**Finding the biaxial strain in the (0001) plane that gives HfTa4W2C7 (R3m) a chosen volume per atom**

At which biaxial strain in the (0001) plane does the volume per atom of HfTa4W2C7 (R3m) come to 10.82 Å³, within 0.02 Å³? Calculations with PBEsol in VASP answer this. Runs are available only at the following settings: -1.5, -0.75, 0, +0.75 and +1.5 %.

The first run, at 0 %, gives 10.90 Å³. At this point the value is too high. We know that stretching a crystal usually gives it more volume. Following that, the next choice is -1.5 %, and the result is 10.71 Å³.

Drawing a straight line through the last two results puts the target near -0.63 %. The closest setting on offer is -0.75 %, and it gives 10.81 Å³. This is close enough to 10.82 Å³, so no further runs are needed.